Matching a target band gap among crystals with the rock-salt structure that contain hydrogen

The search looked for a band gap of 2.24 eV, within 0.10 eV, among 8 crystals with the rock-salt structure that contain hydrogen. Each candidate was calculated in turn in FLEUR MaX-R8.1 at the PBE level. Structural relaxation had been done beforehand with PBEsol. The following table gives the known mean atomic mass of each candidate.

| candidate | mean atomic mass (u) |
|---|---|
| VH | 25.98 |
| NaH | 12.00 |
| CsH | 66.96 |
| PtH | 98.04 |
| KH | 20.05 |
| RbH | 43.24 |
| LiH | 3.97 |
| TlH | 102.69 |

In earlier results for crystals with the rock-salt structure that contain hydrogen, those with a higher mean atomic mass tended to have a smaller band gap. Candidates were chosen with this in mind.

The search began with KH, which gave 3.44 eV.

To bring the value down, CsH was calculated next, its mean atomic mass being 66.96 u and thus higher. The result was 2.26 eV.

As this crystal met the target of 2.24 eV, it was taken as the result of the search.